Screening crystals that contain scandium for a target band gap

Which of 12 crystals that contain scandium has a band gap of 1.723 eV, within 0.100 eV? To find out, the band gap is calculated with RPBE in SIESTA, one candidate at a time. The following table lists the volume per atom of the candidates, known from earlier calculations.

```
candidate   structure  volume per atom (Å³)
La3ScN          Pm-3m                  28.7
Ba2ScNbO6       Fm-3m                  14.6
Sc2AlInO6          R3                  11.7
Sc2GeTe4         Cccm                  31.0
CsScWMoO8        P3m1                  22.4
Na2LiSc3S6       P2/m                  19.3
ScPt        CsCl type                  18.4
LaSc2BiO6         R32                  13.9
Sc3In2N5         C2/m                  12.5
ScSi             Cmcm                  18.5
ScGeSbS4        I-4m2                  23.4
ScTaO4           P2/c                  12.1
```

Among crystals that contain scandium, a larger volume per atom has mostly gone with a smaller band gap in earlier results, and the search uses this to pick candidates. The first candidate is ScSi, with a band gap of 0.000 eV. Since the result is too low, the search turns to Sc2AlInO6, whose volume per atom is smaller at 11.7 Å³. Its result is 3.378 eV. A linear estimate from the last two results points to a volume per atom near 15.0 Å³. The closest remaining candidate is Ba2ScNbO6, with 14.6 Å³, and its result is 2.595 eV. If the last two results are joined by a straight line, the target falls at a volume per atom of roughly 17.8 Å³. Of the remaining crystals, ScPt (18.4 Å³) is nearest, and it yields 0.000 eV. With a target of 1.723 eV, the search comes up empty. Judging by the results and the rule that shaped the search, a suitable crystal would need a volume per atom between 14.6 Å³ and 18.4 Å³. Among the candidates not yet tried, none lies in that band. The nearest result remains that of Ba2ScNbO6, at 2.595 eV.